At which biaxial strain in the (001) plane does the maximum zone-centre phonon frequency without LO shift of MgCu2SiS4 (I-42m) come to 499.41 cm⁻¹, within 0.70 cm⁻¹? We determine this with PBEsol in the unnamed plane-wave code. Only the settings 0, +0.75, +1.5 and +2.25 % are open to calculation.

We start at +2.25 % and obtain 485.22 cm⁻¹. A first result below the target at the outermost setting leaves only one direction open. The search therefore turns to +0.75 % and finds 494.44 cm⁻¹. From a linear estimate through the last two runs, the target lies at about -0.06 %. The closest setting we can use is 0 %, which gives 498.99 cm⁻¹. This lies within the tolerance of the target, so the search ends.